Target for HfTiO4 (P-4m2): lattice parameter c of 5.089 Å, tolerance 0.020 Å. The setting varied is pressure. Calculations use PBE in VASP 6.6.1. The available settings are 0, 3, 6 and 12 GPa, and no others can be run.

The first calculation, at 6 GPa, returns 5.129 Å. Current result: too high. Because pressure usually shortens the lattice parameters, 12 GPa is the setting to try next. The run gives 5.053 Å. The search ends without a match. The target of 5.089 Å falls between the results for 6 GPa and 12 GPa, two neighbouring settings, and both miss the tolerance. 12 GPa comes closest, with 5.053 Å. Linear interpolation puts the target near 9.2 GPa.